### Crystals that contain indium: selection by Young's modulus

Task: find which of 12 crystals that contain indium has a Young's modulus of 38.14 GPa, within 7.00 GPa. The Young's modulus is calculated for one candidate at a time with PET-MAD-S 1.6 in UPET 0.3.1. Table of formation energies for all candidates, taken from earlier calculations:

```
candidate    structure  formation energy (eV/atom)
Ga2InP3           P3m1                     -0.4392
InPt6P          P4/mmm                     -0.1819
Al2GaIn3N6          Cm                     -0.6952
ScAl2InN4          I-4                     -1.2715
InCuAgSn            Pm                      0.0635
GaIn3Sb2As2       P3m1                     -0.2843
InCu4Sn          F-43m                      0.0527
BeInAs        P6_3/mmc                     -0.0120
AlIn2SbP2        P-3m1                     -0.1399
InCuSe2         Pmn2_1                     -0.4989
ScInN2             R3m                     -0.9864
AlGa3In2Sb6         Cm                     -0.2141
```

The choice of candidates follows a trend seen earlier for crystals that contain indium. Where the formation energy is higher, the Young's modulus is mostly lower.

1. Starting with InCu4Sn, the calculated Young's modulus is 82.77 GPa.
2. Since the result is above target, InCuAgSn is chosen for its higher formation energy of 0.0635 eV/atom. It gives 34.21 GPa.

The search ends here with this crystal. Total: two runs.